Screening crystals that contain aluminium for a specified Debye temperature

Find, among 16 crystals that contain aluminium, one with a Debye temperature of 1188.0 K within 20.0 K. Each candidate is calculated in turn with MACE-MPA-0 in MACE 0.3.16. The mean atomic mass of each candidate is already known:

| candidate | structure | mean atomic mass (u) |
|---|---|---|
| Ta4Al3C6 | P6_3/mmc | 67.4 |
| AlN | rock salt | 20.5 |
| Al8CoNiIr2 | C222 | 59.8 |
| TaAlN2 | P3m1 | 59.0 |
| LaAlO3 | cubic perovskite | 42.8 |
| AlP | wurtzite | 29.0 |
| Al2InSb3 | P3m1 | 89.0 |
| YAl4N5 | C2/m | 26.7 |
| YAl3Ga2N6 | P3m1 | 32.8 |
| Al4In2As5P | Cm | 61.9 |
| Al2InFe3Co6 | Immm | 57.5 |
| AlGa3In2AsP5 | Cm | 58.0 |
| Al4CuPt | P4/mmm | 61.1 |
| ScZn2Al3O8 | R-3m | 27.5 |
| CaAl2 | cubic Laves | 31.3 |
| AlIn3SbAsP2 | Cm | 78.8 |

Earlier results for crystals that contain aluminium show that a higher mean atomic mass mostly goes with a lower Debye temperature. This guides the choice.

Calculating TaAlN2 first yields a Debye temperature of 427.4 K. This is too low, so a crystal with a lower mean atomic mass comes next: AlN, with a mean atomic mass of 20.5 u. It gives 1189.7 K. Its value matches 1188.0 K within the tolerance, so this is the crystal looked for.